**Setting the density of ThGeO4 (I4_1/a) through the choice of biaxial strain in the (001) plane**

At which biaxial strain in the (001) plane does the density of ThGeO4 (I4_1/a) reach 8.045 g/cm³, within 0.010 g/cm³? r2SCAN calculations in the unnamed code answer this. You can run the calculation at -1.5, -0.75, 0, +0.75 and +1.5 %, but at no other setting.

The run at 0 % comes first and returns 7.990 g/cm³. The value so far is too low. Since stretching a crystal usually lowers its density, the next setting is −1.5 %, which gives 8.107 g/cm³. A straight line through the last two runs reaches the target near −0.71 %. The nearest available setting is −0.75 %, which gives 8.048 g/cm³. The result is close enough to 8.045 g/cm³, and the search ends here.

Table of the runs described above, in the order made:

| strain (%) | density (g/cm³) |
|---|---|
| 0 | 7.990 |
| −1.5 | 8.107 |
| −0.75 | 8.048 |